This protocol describes a search for the pressure at which the lattice parameter a of Nb (bcc) equals 3.28 Å within 0.01 Å. All runs use MEAM in LAMMPS. Each run must use one of the settings 0, 4, 8 and 12 GPa. Other settings are not available.

Run 1 is made at 0 GPa. Result: 3.30 Å. Known from physics: pressure usually shortens the lattice parameters. With the current value too high, the search moves to 8 GPa and obtains 3.26 Å. A straight line through the two latest points gives about 4.0 GPa. We run the nearest available setting, 4 GPa, and get 3.28 Å. The result is within the tolerance, which completes the search. In total we made three runs.